### Locating the biaxial strain in the (100) plane at which BAsC2 (Pmm2) reaches a target minimum optical phonon frequency

At which biaxial strain in the (100) plane does the minimum optical phonon frequency of BAsC2 (Pmm2) reach 344.02 cm⁻¹, within 0.80 cm⁻¹? This is answered with PBEsol calculations in VASP. Runs are available only at -1, 0, +1 and +2 %.

Starting at 0 %, the calculation gives 335.20 cm⁻¹. This is below the target. To find which way to go, a second run follows at +2 %. It gives 343.70 cm⁻¹. This meets the target of 344.02 cm⁻¹ within tolerance, so no further runs are needed.